Matching a target volume per atom in Si3GeSn2 (Imm2) by varying the strain along [010] under uniaxial stress

The target is a volume per atom of 25.58 Å³ for Si3GeSn2 (Imm2), to within 0.02 Å³. Runs with GFN1-xTB in tblite at different values of the strain along [010] under uniaxial stress are used to locate it. Only the settings -2, -1, 0, +1 and +2 % were available for the runs.

The first run, at 0 %, gives 25.51 Å³. With the value too low, the choice of the next setting follows from the fact that stretching a crystal usually gives it more volume. Accordingly, +1 % is tried next, and it yields 25.59 Å³. This is within the tolerance of the target, so the search ends here. Between the runs, the interpolated setting for exactly 25.58 Å³ is about +0.87 %.